I looked for the pressure that brings the lattice parameter a of Rb2O (antifluorite) to 6.72 Å, within 0.01 Å, using MACE-MPA-0 in MACE. Runs are limited to 0, 0.5, 1, 1.5 and 2 GPa, and no other settings are available.

I started at 0 GPa and got 6.83 Å. The value so far is too high. Since pressure usually shortens the lattice parameters, the next setting to try is 1 GPa, which gave 6.75 Å. A straight line through the last two runs hits the target at about 1.38 GPa. The nearest setting available is 1.5 GPa, which gives 6.72 Å. That sits within the tolerance of the target, so no further runs are needed. Total: three runs.